**Screening crystals of space group P6/mmm for a given density**

Using PBE in VASP 6.6.1, we calculate the density of 10 crystals of space group P6/mmm one by one until a value of 2.4 g/cm³, within 0.3 g/cm³, is found. For each candidate, the mean atomic mass is available in advance, as listed below.

\begin{tabular}{lr}
\hline
candidate & mean atomic mass (u) \\
\hline
Zn2SiN2 & 37.4 \\
InAg2 & 110.2 \\
Mg7O & 23.3 \\
Si2Te4S & 85.5 \\
Si7B & 25.9 \\
TlO2 & 78.8 \\
CdTeO4 & 50.7 \\
La5N & 118.1 \\
AlGa2As3 & 65.2 \\
MgCdF4 & 35.5 \\
\hline
\end{tabular}

For crystals of space group P6/mmm, earlier results indicate that the density is mostly higher where the mean atomic mass is higher. This trend guides the search.

We start with La5N, which gives 7.3 g/cm³.

This is above the target, so a crystal with a lower mean atomic mass is next: CdTeO4, with 50.7 u. It gives 5.3 g/cm³.

Since the result exceeds the target, the next candidate has a lower mean atomic mass. This is Mg7O (23.3 u), which gives 1.9 g/cm³.

A straight line through the two most recent results meets the target at a mean atomic mass near 27.3 u. The nearest remaining candidate, Si7B with 25.9 u, gives 2.3 g/cm³.

This crystal meets the target, and no further candidates are examined.